The mean nearest-neighbour distance of Co3PdSi4 (R3) depends on the pressure. We seek the setting that gives 2.293 Å, within 0.002 Å, using calculations with PBEsol in VASP 6.6.1. Runs may be carried out at 0, 4, 8, 12 and 16 GPa, and at no other settings.

At 0 GPa, the initial run gives 2.331 Å. As the value found so far is too high and pressure usually brings the atoms closer together, the search continues with 8 GPa. The result at this setting is 2.311 Å. A straight line through the last two runs reaches the target at about 15.2 GPa. The nearest available setting is 16 GPa, which gives 2.292 Å. At 16 GPa we obtain 2.292 Å, which is within the required tolerance of the target. This concludes the search after three runs.